A search was undertaken among 8 crystals of space group Imm2 for a Young's modulus of 107.3 GPa, within 7.0 GPa. Candidates are treated individually, with PET-OMAD-S in UPET 0.3.1. For each candidate, the volume per atom has been determined in earlier calculations. These values are as follows.

| candidate | volume per atom (Å³) |
|---|---|
| B3SbAs2 | 14.92 |
| Cd2HgS3 | 24.92 |
| B3SbAsP | 14.16 |
| Ga3SbAsP | 23.57 |
| Ga3AsP2 | 20.92 |
| TaMoC2 | 10.72 |
| Si3Sn7 | 23.88 |
| Al3SbAsP | 23.91 |

Within crystals of space group Imm2, earlier results suggest that the Young's modulus is mostly lower where the volume per atom is larger. The candidates are chosen with this in mind.

The first candidate is TaMoC2, whose Young's modulus comes out as 445.6 GPa. Since the value exceeds the target, the next candidate was chosen with a larger volume per atom. This is Cd2HgS3, at 24.92 Å³, and the result was 44.1 GPa. From a linear estimate through the last two points, a volume per atom of about 22.68 Å³ is expected to meet the target. Ga3SbAsP, with 23.57 Å³, lies closest, and it gave 88.9 GPa. Since the value falls short of the target, the next candidate was chosen with a smaller volume per atom. This is Ga3AsP2, at 20.92 Å³, and the result was 106.5 GPa. As this agrees with the target of 107.3 GPa, the crystal in question is the one sought, found after four runs.